At which biaxial strain in the (001) plane does the density of TiWO5 (Amm2) come to 5.812 g/cm³, within 0.020 g/cm³? We answer this with vdW-DF-C09 calculations in SIESTA 5.4.2. Calculations can be run at -2.4, -1.2, 0, +1.2 and +2.4 % and at no other settings.

At 0 %, the first run gives 5.722 g/cm³. So far the result is too low, and stretching a crystal usually lowers its density. The search therefore moves to -1.2 %, giving 5.813 g/cm³. That lies within tolerance of the target of 5.812 g/cm³. The search ends after two runs.